### Finding the biaxial strain in the (010) plane that gives Fe2CoPt2Ir3 (Pmm2) a target mean nearest-neighbour distance

At what biaxial strain in the (010) plane does the mean nearest-neighbour distance of Fe2CoPt2Ir3 (Pmm2) come to 2.5667 Å, within 0.0030 Å? To find out, we ran CHGNet 0.3.0 calculations in the chgnet package at several settings. Runs are only possible at the following settings: -3, -2, -1 and 0 %.

The search begins at 0 %, where the value is 2.6038 Å. Our current value is too high. Physics points the way here: stretching a crystal usually moves its atoms apart. Following that, we moved to -1 % and obtained 2.5879 Å. A straight line through the last two runs reaches the target at about -2.3 %. The nearest available setting is -2 %, and it gives 2.5671 Å. The result is within the tolerance, which completes the search after three runs.